**Biaxial strain in the (0001) plane required for a target mean nearest-neighbour distance in Pb5Se2S3 (R-3m)**

This record addresses the following question: at which biaxial strain in the (0001) plane does the mean nearest-neighbour distance of Pb5Se2S3 (R-3m) reach 3.0177 Å, within 0.0020 Å? The answer is determined by calculations with PET-OMAD-S in UPET. Calculations are available only at the following settings: 0, +1.5, +3 and +4.5 %.

At 0 %, the initial calculation yields 2.9830 Å.
As stretching a crystal usually moves its atoms apart, and the value obtained so far was too low, the search continued with +3 %. The result was 3.0059 Å.
A linear estimate from the last two results places the target near +4.5 %. The closest setting, +4.5 %, gives 3.0185 Å.
With this result the target of 3.0177 Å is met within the tolerance, and the search ends.